This section searches 13 films with (001) faces that contain oxygen for an ionisation energy of 5.973 eV, within 0.100 eV. Calculations are done individually with the unnamed code, using r2SCAN+D3(BJ)-ATM.

Values of band gap for each candidate, from earlier calculations, are listed below.

```json
[
  {"candidate": "SiGeN2O(001)", "crystal structure": "P2_1", "film": "14.4 Å", "band gap (eV)": 3.3},
  {"candidate": "TaAlO4(001)", "crystal structure": "C2/m", "film": "18.4 Å", "band gap (eV)": 4.3},
  {"candidate": "CaSO4(001)", "crystal structure": "Cmcm", "film": "10.5 Å", "band gap (eV)": 6.3},
  {"candidate": "Mg4Zn3O7(001)", "crystal structure": "C2/m", "film": "13.4 Å", "band gap (eV)": 2.2},
  {"candidate": "ZrSiO4(001)", "crystal structure": "–", "film": "13 Å, O at the surface", "band gap (eV)": 4.6},
  {"candidate": "LaBiO4(001)", "crystal structure": "C2/c", "film": "10.3 Å", "band gap (eV)": 1.1},
  {"candidate": "NbGaO4(001)", "crystal structure": "P2/c", "film": "12.4 Å", "band gap (eV)": 3.1},
  {"candidate": "LaScO3(001)", "crystal structure": "Pnma", "film": "5.6 Å", "band gap (eV)": 3.9},
  {"candidate": "ThGeO4(001)", "crystal structure": "I4_1/a", "film": "8.6 Å", "band gap (eV)": 4.5},
  {"candidate": "Zr5Si5S4O16(001)", "crystal structure": "–", "film": "13 Å, S at the surface", "band gap (eV)": 1.7},
  {"candidate": "Zr5Si5Se4O16(001)", "crystal structure": "–", "film": "13 Å, Se at the surface", "band gap (eV)": 0.7},
  {"candidate": "ScVO4(001)", "crystal structure": "I4_1/a", "film": "7.9 Å", "band gap (eV)": 2.8},
  {"candidate": "Cs2O(001)", "crystal structure": "Pnnm", "film": "10.5 Å", "band gap (eV)": 0.7}
]
```

Among films with (001) faces that contain oxygen, a larger band gap has mostly been found together with a higher ionisation energy in earlier results. This trend is used to select candidates. First run: NbGaO4(001), with an ionisation energy of 7.151 eV. Too high. Moving to a smaller band gap, the next run is Zr5Si5S4O16(001) (band gap 1.7 eV), with a result of 6.215 eV. Fitting a straight line to the last two points, the target corresponds to a band gap near 1.3 eV. LaBiO4(001), at 1.1 eV, is the nearest candidate left and yields 5.926 eV. With this result the target of 5.973 eV is met. This is the crystal sought.